We searched 10 crystals that contain scandium for a formation energy of -0.4905 eV/atom within 0.0800 eV/atom, calculating one candidate at a time with PBEsol in GPAW. The table lists the mean nearest-neighbour distance of each candidate, taken from earlier calculations.

```
candidate              mean nearest-neighbour distance (Å)
Sr2ScTaO6 (Fm-3m)                                     2.16
ScInSeO2 (P2/m)                                       2.17
ScNiSb (half-Heusler)                                 2.61
ScCd (CsCl type)                                      3.01
ScTaGe2S6 (Fm-3m)                                     2.58
Y2ScTl9 (P-3m1)                                       3.22
ScCd2CuS4 (I-42m)                                     2.37
LiScTe4 (P2_1/c)                                      2.81
MgScAg2 (Heusler)                                     2.88
ScAlGaBiO6 (R3)                                       1.99
```

For crystals that contain scandium, earlier results mostly pair a larger mean nearest-neighbour distance with a higher formation energy, and this guides the search.

First up is ScInSeO2: -1.7345 eV/atom.

Below the target, hence ScNiSb next, whose mean nearest-neighbour distance of 2.61 Å is larger. Result: -0.9612 eV/atom.

The last two results, joined by a straight line, suggest a mean nearest-neighbour distance of roughly 2.88 Å. The remaining candidate nearest to it, MgScAg2 at 2.88 Å, yields -0.3102 eV/atom.

A straight line through the last two results puts the target at a mean nearest-neighbour distance of about 2.81 Å. Closest among those left is LiScTe4 (2.81 Å), which gives -0.7150 eV/atom.

The search ends without a match. The results so far and the search rule put the wanted mean nearest-neighbour distance between 2.81 Å and 2.88 Å, and no untried candidate falls in that range. The closest result was that of MgScAg2, at -0.3102 eV/atom.